On the biaxial strain in the (100) plane at which ZrGePb2N4 (Cm) attains a prescribed density

For ZrGePb2N4 (Cm), the aim is a density of 8.079 g/cm³, within 0.010 g/cm³, and the quantity to be varied is the biaxial strain in the (100) plane. The calculations were carried out at the PET-MAD-S 1.6 level in UPET. Calculations are, however, available only at -3, -2, -1 and 0 %, so the answer must be drawn from these settings alone.

At 0 %, the calculation yields 7.991 g/cm³.

-1 % is the setting taken next. The reasoning is straightforward: the value is at present too low, and stretching a crystal usually lowers its density. At -1 % the calculation gives 8.075 g/cm³. This agrees with the target of 8.079 g/cm³ to within the tolerance, and the search ends after two runs.